The task is to find, among 11 crystals that contain fluorine, one with a shear modulus of 25.28 GPa ± 1.00 GPa. Candidates are calculated one after another with MACE-MPA-0 in MACE. Earlier calculations give the volume per atom for every candidate, as the following table shows.

<table>
<tr><th>candidate</th><th>structure</th><th>volume per atom (Å³)</th></tr>
<tr><td>MnGa2FeF10</td><td>C2/m</td><td>13.6</td></tr>
<tr><td>Sr2ScMnO5F</td><td>Pmmm</td><td>12.9</td></tr>
<tr><td>K2NaCrF6</td><td>Fm-3m</td><td>15.3</td></tr>
<tr><td>ZrNiF6</td><td>Fm-3m</td><td>16.6</td></tr>
<tr><td>Cs2NaMoF6</td><td>Fm-3m</td><td>18.7</td></tr>
<tr><td>RbF</td><td>rock salt</td><td>23.4</td></tr>
<tr><td>ZrMnF6</td><td>Fm-3m</td><td>18.3</td></tr>
<tr><td>Pt3PO4F3</td><td>R3</td><td>17.3</td></tr>
<tr><td>MgNiF4</td><td>Cmmm</td><td>11.4</td></tr>
<tr><td>Na4ClF3</td><td>Pm-3m</td><td>16.5</td></tr>
<tr><td>MgZn2CoF8</td><td>P-1</td><td>12.1</td></tr>
</table>

For crystals that contain fluorine, earlier results suggest that the volume per atom and the shear modulus mostly move in opposite directions. Candidates with a larger volume per atom are therefore expected to have a lower shear modulus.

Candidate 1 is MgZn2CoF8, giving 40.99 GPa. Since the value is too high, the next crystal should have a larger volume per atom. The choice is K2NaCrF6, at 15.3 Å³, and it yields 25.70 GPa. With this the search is complete. This crystal meets the target of 25.28 GPa within the tolerance.